The aim is the strain along [0001] under uniaxial stress that brings the uniaxial stress of SiGeSn (P3m1) to -2.306 GPa within 0.300 GPa. The calculations use PET-MAD-S 1.6 in UPET. Calculations are available only at -2.4, -1.2, +1.2 and +2.4 %.

Starting at +2.4 %, we obtain 2.661 GPa. It is known that more stretching needs more tensile stress. As the result was too high, the search moved to +1.2 % and obtained 1.437 GPa. From the last two runs, a linear estimate puts the target at about -2.5 %. The closest available setting is -2.4 %, which gives -2.349 GPa. The target of -2.306 GPa is thus met within the tolerance, and the search stops here.